# Screening crystals of space group P3m1 for a crystal with a given maximum zone-centre phonon frequency without LO shift

We screen 8 crystals of space group P3m1 for a maximum zone-centre phonon frequency without LO shift of 275.23 cm⁻¹, allowing 20.00 cm⁻¹, with sequential PET-OMat-S calculations in UPET. We list the bulk modulus of all candidates, taken from earlier calculations, in the table below.

```
candidate   bulk modulus (GPa)
Li18Si3Pb5                  31
Cu2Ag7Sn3                   73
TaW3CN3                    354
Co6Ni5Cu                   171
NbVC                       207
AlGa2In3P6                  67
Zn3HgTe3S                   42
ScAl3Ga2N6                 171
```

Earlier results for crystals of space group P3m1 show that those with a higher bulk modulus mostly have a higher maximum zone-centre phonon frequency without LO shift, and this guides the choice of candidates.

For NbVC, the first candidate, the calculation gives 614.48 cm⁻¹.

The result lies above the target, which points to Zn3HgTe3S with its lower bulk modulus of 42 GPa. It yields 286.09 cm⁻¹.

This makes it the crystal sought, and the search stops here.